Using WC in PySCF, we look for the biaxial strain in its plane that gives Bi2S3 (single layer) a minimum direct gap of 1.521 eV, within 0.009 eV. The structures used here are not relaxed with the present method but had been relaxed earlier with r2SCAN. For this question the available settings are -2, -1, 0, +1 and +2 %, and the answer must be drawn from among them.

The search starts at -2 %, where the calculation gives 1.566 eV.

The first run used a setting at one end of the available range, and its value came out too high. Only the settings on one side of it therefore remain, and the next is -1 %, which gives 1.522 eV.

The result meets the target of 1.521 eV within the tolerance, which ends the search after two runs.